Setting the pressure to match a wanted mean nearest-neighbour distance for CsCrP2Se7 (C2)

At what pressure does CsCrP2Se7 (C2) reach a mean nearest-neighbour distance of 2.383 Å, to within 0.002 Å? To find out, we run PBE calculations in CP2K at several settings. Calculations are possible at 0, 0.5, 1, 1.5 and 2 GPa, and at no other settings.

Running at 0 GPa first, we obtain 2.406 Å. We know that pressure usually brings the atoms closer together. With the current value too high, the workflow steps to 1 GPa and obtains 2.383 Å. That is close enough to 2.383 Å, and the search ends after two runs.